## Finding the biaxial strain in the (100) plane at which ZrSnPb2O6 (Amm2) reaches a wanted band gap

For ZrSnPb2O6 (Amm2), we ask which biaxial strain in the (100) plane gives a band gap of 2.39 eV, with a tolerance of 0.02 eV, and answer it with LDA runs in GPAW. The geometries used here come from earlier relaxations with r2SCAN. Runs can be performed at -3, -2, -1 and 0 %, but not at any intermediate setting.

We start at 0 %, which gives 2.26 eV. The first run used an end setting of the range and gave a value that is too low, so only settings on one side remain. We therefore continue with -2 %, which gives 2.54 eV. The last two runs suggest, on a straight line, a setting of about -0.9 %. We use -1 % and get 2.40 eV. This is within the tolerance, so the search ends here after three runs.